Task: find which of 13 films with (001) faces has an ionisation energy of 8.14 eV, within 0.10 eV. The ionisation energy is calculated for one candidate at a time with HSE06@PBE in GPAW 26.7.0. Before these calculations, each structure was relaxed with r2SCAN. Each candidate's band gap, as obtained in earlier calculations, is given here.

| candidate | crystal structure | film | band gap (eV) |
|---|---|---|---|
| Si(001) | diamond | 6.8 Å, H-capped | 2.4 |
| MgS(001) | rock salt | 10.4 Å | 4.0 |
| BaMoS4(001) | I4_1/a | 4.1 Å | 2.8 |
| CsGaS2(001) | C2/c | 5.5 Å | 3.9 |
| NaReO4(001) | I4_1/a | 8.7 Å | 5.2 |
| BaO(001) | rock salt | 5.5 Å | 3.1 |
| PbF2(001) | Pnma | 15.3 Å | 5.6 |
| Li9Bi2Sb(001) | Immm | 7.0 Å | 1.0 |
| NbAlO4(001) | C2/m | 12.3 Å | 5.3 |
| Ag2CO3(001) | P2_1/m | 14.8 Å | 2.1 |
| BaWO4(001) | I4_1/a | 12.5 Å | 6.4 |
| Si3Sn(001) | Cmcm | 6.0 Å, H-capped | 2.1 |
| CsBaI3(001) | Pnma | 10.1 Å | 4.7 |

Within films with (001) faces, candidates with a larger band gap have mostly shown a higher ionisation energy in earlier results, which directs the selection.

Starting with BaMoS4(001), the result is 6.46 eV.

To raise the result, CsBaI3(001) is tried, with a larger band gap of 4.7 eV. It gives 6.18 eV.

The step to CsBaI3(001) led away from the target, which shows that band gap is only a rough guide. The search proceeds. Since the value is too low, the next candidate is PbF2(001), whose band gap is larger (5.6 eV). Result: 7.30 eV.

The last two results give a linear estimate of about 6.3 eV for the band gap, so BaWO4(001), at 6.4 eV, is next. It gives 8.08 eV.

This crystal is the match, found after four runs.